**A target band gap among crystals that contain antimony**

Which of 10 crystals that contain antimony has a band gap of 1.7 eV, within 0.1 eV? Calculations with PBE in ABINIT 10.8.3, one candidate at a time, can find out.

Earlier calculations already give the formation energy of each candidate, as the table shows.

| candidate | structure | formation energy (eV/atom) |
|---|---|---|
| AlGa4InSb6 | P3m1 | -0.1321 |
| Nb6SnSb | Pm-3 | -0.2320 |
| K5AuSb2 | R-3m | -0.4822 |
| InAlSb2 | P3m1 | -0.1207 |
| Ga2SbAs | R3m | -0.2245 |
| GaIn2Sb3 | I-4m2 | -0.1194 |
| Na3SbS4 | P-42_1c | -0.7722 |
| Na6SbPS8 | P-4 | -0.8260 |
| In2BSb2As | P3m1 | 0.2035 |
| Al6SbAs2P3 | P3m1 | -0.4609 |

For crystals that contain antimony, earlier calculations suggest that the band gap is mostly smaller when the formation energy is higher. The choice of candidates follows that trend.

The search starts with K5AuSb2, which gives 0.8 eV. Below the target, then. Next in line is Na6SbPS8, chosen for its lower formation energy of -0.8260 eV/atom, and it gives 1.8 eV. That matches the target of 1.7 eV, so this crystal is the one sought.